We look for the pressure at which H4CSN2 (Pmc2_1) has a minimum direct gap of 3.555 eV, within 0.010 eV. The runs use r2SCAN+D3(BJ) in the unnamed plane-wave code. The search is limited to 0, 1, 2 and 4 GPa. Runs at other settings are not possible.

At 0 GPa, the first run gives 3.689 eV.

After a first run at the end of the range that came out too high, only one direction is left. 2 GPa gives 3.561 eV.

The value is close enough. The search ends after two runs.